Setting the mean nearest-neighbour distance of Ta2ReWS8 (Pmm2) by biaxial strain in the (010) plane

The target is a mean nearest-neighbour distance of 2.4182 Å for Ta2ReWS8 (Pmm2), within 0.0009 Å. I varied the biaxial strain in the (010) plane and calculated each setting with PBE+D3(BJ) in VASP 6.6.1. Any run would have to use one of -1, 0, +1 and +2 %.

The first run, at +2 %, gives 2.4242 Å. The current value is too high. The relevant fact here is that stretching a crystal usually moves its atoms apart. Following it, the next setting is 0 %. That run gives 2.4122 Å. From the last two runs, a linear estimate gives about +1.0 %. The closest available choice is +1 %. The result there is 2.4179 Å. That is within the tolerance, so the search stops here.

The table below lists every run in the order it was done.

| strain (%) | mean nearest-neighbour distance (Å) |
|---|---|
| 2 | 2.4242 |
| 0 | 2.4122 |
| 1 | 2.4179 |